## The mean nearest-neighbour distance of GaInF6 (R-3) as a function of thickness of a film with (11-20) faces

For GaInF6 (R-3), we seek the thickness of a film with (11-20) faces that brings the mean nearest-neighbour distance to 1.883 Å, allowing a deviation of 0.002 Å. The values come from UPET calculations with PET-MAD-S 1.6. Calculations are available at 5.2, 7.8, 10.3 and 12.9 Å and at no other settings.

Starting at 5.2 Å gives a value of 1.858 Å. Since the first run sat at a limit of the range and undershot, the remaining candidates all lie on one side. Of these, 7.8 Å comes next, with a result of 1.876 Å. That step was in the right direction, though too short. Going on to 12.9 Å gives 1.890 Å. With the target between the values at 7.8 Å and 12.9 Å, the next setting is 10.3 Å, lying between these two. The result is 1.884 Å. With this result inside the tolerance, the search stops here, having taken four runs.